The volume per atom of BAs (rock salt) is to be brought to 12.48 Å³, with a tolerance of 0.04 Å³, by varying the pressure. All values are obtained from PBE calculations in the unnamed code. It is assumed that runs are possible at -2, -1, 0, 0.3, 0.7, 1.5, 3, 5, 7.5 and 10 GPa and at no other settings.

At 0 GPa, the calculation yields 12.28 Å³. It is known that pressure lowers the volume per atom. With the current value too low, the setting is therefore moved to −1 GPa, and 12.37 Å³ is obtained. The linear estimate from the last two runs is about −2.22 GPa. Since −2 GPa is the nearest available setting, it is chosen, and it gives 12.47 Å³. With 12.47 Å³ at −2 GPa, the result lies within the tolerance, and the search is ended after three runs.